The question is at which biaxial strain in the (001) plane the density of Hf2S3O (P2_1) reaches 6.67 g/cm³, within 0.02 g/cm³. Calculations with PBE in GPAW 26.7.0 answer it. Runs could be performed at -2.4, -1.2, 0, +1.2 and +2.4 % and at no other settings.

At 0 %, the first run yields 6.78 g/cm³. It is known that stretching a crystal usually lowers its density. As the current value is too high, the next run uses +1.2 % and gives 6.68 g/cm³. The result meets the target of 6.67 g/cm³ within the tolerance, so the search stops here.